### Finding the biaxial strain in the (001) plane at which TaSbO5 (P2/m) reaches a target density

The question: at which biaxial strain in the (001) plane does the density of TaSbO5 (P2/m) reach 6.281 g/cm³, within 0.007 g/cm³? We answer it with AM05 calculations in SIESTA. Only 0, +0.8, +1.6 and +2.4 % can be used as settings.

The search begins at 0 %, where the value is 6.428 g/cm³. The value so far is too high. Since stretching a crystal usually lowers its density, the next setting is +0.8 %. It gives 6.383 g/cm³. Draw a straight line through the last two points. It hits the target near +2.61 %. The next run is at +2.4 % and gives 6.284 g/cm³. This is within the tolerance. The search ends after three runs.

The table sums up the runs. The rows follow the order of calculation.

```
strain (%)  density (g/cm³)
0                     6.428
0.8                   6.383
2.4                   6.284
```